# Screening of crystals of space group Fm-3m for a target formation energy

Among 11 crystals of space group Fm-3m, a crystal with a formation energy of -2.0262 eV/atom within 0.1000 eV/atom is sought. The candidates are calculated one after another with PBEsol in GPAW. The mean nearest-neighbour distance of each candidate, known from earlier calculations, is listed in the following table.

| candidate | mean nearest-neighbour distance (Å) |
|---|---|
| K2CuBiCl6 | 2.700 |
| K2LiBiI6 | 3.159 |
| Li3Ag | 2.772 |
| Tl2HgBiF6 | 2.471 |
| AgW3 | 2.745 |
| Ba2BiAsO6 | 2.133 |
| AlAg3 | 2.766 |
| BaSrZr2O6 | 2.248 |
| Na3GaF6 | 2.128 |
| Na3CoF6 | 2.125 |
| K2SeBr6 | 2.809 |

The choice of candidates was guided by earlier results for crystals of space group Fm-3m, according to which those with a larger mean nearest-neighbour distance mostly show a higher formation energy.

Calculation of Na3CoF6 as the first candidate yields -2.2782 eV/atom. The result lies below the target. Accordingly, Ba2BiAsO6, whose mean nearest-neighbour distance of 2.133 Å is larger, is calculated next and gives -2.0085 eV/atom. The target of -2.0262 eV/atom is reached within the tolerance, and the search was completed after two runs with this crystal.